Biaxial strain in the (001) plane needed for ZrIr3 (Cu3Au type) to reach a target volume per atom

For ZrIr3 (Cu3Au type), the biaxial strain in the (001) plane was sought at which the volume per atom equalled 15.454 Å³ to within 0.030 Å³. All runs used PBEsol in VASP. No runs could be made outside the settings -1.5, 0, +1.5 and +3 %.

At −1.5 %, the initial run yielded 15.016 Å³.

It was known that stretching a crystal usually gives it more volume. As the current value was too low, the search moved to +1.5 %, which gave 15.459 Å³.

This was within the tolerance, and the search ended after two runs.